At which thickness of a film with (001) faces does the mean nearest-neighbour distance of MgF2 (rutile) come to 1.9294 Å, to within 0.0020 Å? This question is addressed through PET-MAD-S 1.6 calculations carried out in UPET. The available settings are limited to 4.6, 7.6, 10.7 and 13.7 Å, and calculations at intermediate values are not possible.

The initial run was made at 7.6 Å and produced 1.9134 Å. The result lies below the target. Since one run alone does not indicate the direction of change, a further calculation was performed at 10.7 Å. It gave 1.9285 Å. This value agrees with the target of 1.9294 Å within the tolerance, and the search ends here.